## Searching among crystals of space group P4/mbm for a given elastic constant C12

The question is which of 10 crystals of space group P4/mbm reaches an elastic constant C12 of 115.7 GPa, within 6.0 GPa. We answer it by calculating one candidate after the other with PBEsol in VASP 6.6.1. The formation energy of each candidate is known from earlier calculations and is listed below.

```
candidate  formation energy (eV/atom)
YB2C2                         -0.5022
LiTaO3                        -2.7006
Ta3Be2                        -0.1626
Cr3B2                         -0.4805
Ti2PtSi2                      -0.9684
ScB2C2                        -0.4236
Ti2IrSi2                      -0.9656
Zr2TiSi2                      -0.9182
Ga2Mo3                         0.0354
NaTaO3                        -2.7228
```

Among crystals of space group P4/mbm, a higher formation energy has mostly gone together with a higher elastic constant C12 in earlier results, and this guides our choice.

The search opens with Ti2PtSi2. Its elastic constant C12 is 132.3 GPa.

The result is above the target. We therefore try LiTaO3, with a lower formation energy of -2.7006 eV/atom, and obtain 115.1 GPa.

The search is finished, since this crystal comes close enough to 115.7 GPa. It took two runs.